### Locating a prescribed shear modulus within a set of crystals that contain selenium

Which of 17 crystals that contain selenium has a shear modulus of 26.09 GPa, within 0.60 GPa? Calculations with PET-OMat-S in UPET are run for one candidate at a time.

Previous calculations have determined the volume per atom of all candidates. The table gives these results.

| candidate | structure | volume per atom (Å³) |
|---|---|---|
| Mg3Cd4HgSe4S4 | P3m1 | 26.948 |
| Cd2HgSe2S | P3m1 | 28.904 |
| TaVSe8 | P422 | 22.096 |
| Zn3Te2Se | Imm2 | 27.498 |
| AlHgSbSe | R3m | 30.402 |
| Mg6Te5Se | P31m | 33.137 |
| Ag2HgSiTeSe3 | Cm | 28.079 |
| Fe2TeSe | P-3m1 | 17.660 |
| Sn4Te3Se | P4/mmm | 31.659 |
| MgHg5Te3Se3 | P3m1 | 33.226 |
| CdCuAgSnSe4 | I-4 | 27.040 |
| Zn3CdSe2S2 | Fmm2 | 23.265 |
| Zn3HgTe3Se | R3m | 29.846 |
| CdHg3TeSeS2 | Amm2 | 30.169 |
| Cd3Hg2Se3S2 | R3m | 28.712 |
| Hg4Se3S | P3m1 | 29.869 |
| MgZn4Se5 | R3m | 24.276 |

Earlier work on crystals that contain selenium links the volume per atom to the shear modulus inversely. Where the volume per atom is larger, the shear modulus mostly falls. This guides the selection.

MgZn4Se5 is calculated first. The result is 24.28 GPa. Since the result is too low, a candidate with a smaller volume per atom is chosen. TaVSe8 has a volume per atom of 22.096 Å³ and gives 31.29 GPa. Fitting a straight line through the last two results points to a volume per atom of about 23.713 Å³. Zn3CdSe2S2 is the closest candidate left, at 23.265 Å³, and gives 26.19 GPa. This is the crystal that was looked for. No further candidate needs to be examined.